Here is our question. At which share of Ge replaced by Si does the formation energy of Ge5Sn3 (Cm) reach 0.105 eV/atom, within 0.006 eV/atom? We answer it with PBE calculations in VASP. Keep in mind that only a few settings are available. They are 0, 40, 60, 80 and 100 %.

We begin at 60 %. The first run gives 0.183 eV/atom. The result is above the target. We do not yet know the direction to move. We try 0 % and get 0.102 eV/atom. This value lies within the tolerance. The search ends after two runs. For a finer answer, interpolate between the runs. This gives about 2.2 % for exactly 0.105 eV/atom.